Finding a wanted minimum direct gap among crystals of space group R3

Among 9 crystals of space group R3, I searched for one with a minimum direct gap of 4.629 eV, within 0.100 eV. The calculations used HSE06@PBE in GPAW 26.7.0, one candidate per run. The geometries come from an earlier relaxation with PBEsol. That is not the method behind the values here. Each candidate's mean atomic mass is already available. I list them below.

| candidate | mean atomic mass (u) |
|---|---|
| Os4Si3Ge | 114.7 |
| LiHf2BiO6 | 66.9 |
| TaNbH2O6 | 37.2 |
| Nb2GeO6 | 39.4 |
| YIn3O6 | 52.9 |
| GaInO3 | 46.5 |
| B6PN5 | 13.8 |
| MgZnSi2O6 | 24.2 |
| Al2Te3 | 87.4 |

Earlier results for crystals of space group R3 show that those with a higher mean atomic mass mostly have a smaller minimum direct gap. I used that to choose among the candidates. The first candidate is YIn3O6. Its minimum direct gap comes out as 3.537 eV. Too low, so I picked TaNbH2O6, whose mean atomic mass is lower at 37.2 u. Its result is 4.657 eV. That settles it, after two runs in total.